Biaxial strain in the (001) plane needed for a chosen mean nearest-neighbour distance in Y2ZrO5 (C2/c)

The mean nearest-neighbour distance of Y2ZrO5 (C2/c) should come to 2.1122 Å, give or take 0.0010 Å. We vary the biaxial strain in the (001) plane and compute the mean nearest-neighbour distance with PBEsol in Quantum ESPRESSO. The search is limited to 0, +0.75, +1.5 and +2.25 %. Runs at other settings are not possible.

A first calculation at +0.75 % returns 2.1190 Å. The current value is too high, and stretching a crystal usually moves its atoms apart. We therefore try 0 % and get 2.1127 Å. This lies within the tolerance of the target. The search took two runs.